# Tuning the band gap of ScInO3 (C2/m) by adjusting the thickness of a film with (100) faces

Calculations with PBEsol, run in VASP, are used to find the thickness of a film with (100) faces that brings the band gap of ScInO3 (C2/m) to 2.084 eV, allowing 0.003 eV either way. The calculations can only be run at a fixed set of settings, however: 5.7, 11.5, 17.2 and 23 Å.

The opening run is made at 5.7 Å and returns 1.952 eV. The search began at an extreme setting, and the result came out too low. That leaves settings on one side only. Trying 11.5 Å next gives 2.033 eV. The change was in the right direction, though too small. Pushing on to 17.2 Å gives 2.076 eV. That moved in the right direction but fell short, so we go further, to 23 Å, and get 2.084 eV. That lies within the tolerance, and no further runs are needed.